We search for the biaxial strain in the (0001) plane that brings the density of WMoTeS3 (P3m1) to 7.209 g/cm³ ± 0.020 g/cm³. All runs use MACE-MPA-0+D3(BJ) in MACE 0.3.16. Calculations can be done at -0.8, 0, +0.8 and +1.6 % only.

The search begins at 0 %, which gives 7.299 g/cm³. The current result is too high. It is known that stretching a crystal usually lowers its density. This points to +1.6 %, which gives 7.098 g/cm³.

A straight line through the last two runs reaches the target at about +0.72 %. The nearest available setting is +0.8 %. It gives 7.197 g/cm³. That is close enough to 7.209 g/cm³. No further runs are needed.